Target: a density of 3.580 g/cm³ (tolerance 0.010 g/cm³) for CaGaSiH (P3m1), adjusted through the biaxial strain in the (0001) plane. Method: PBEsol, Quantum ESPRESSO. The computed settings are restricted to -3, -1.5, 0, +1.5 and +3 %.

At 0 %, the first calculation yields 3.513 g/cm³.

The result is too low. The side of the next step is fixed by the fact that stretching a crystal usually lowers its density, and the run at -1.5 % gave 3.582 g/cm³. This value lies within the tolerance of the target, and the search stops here.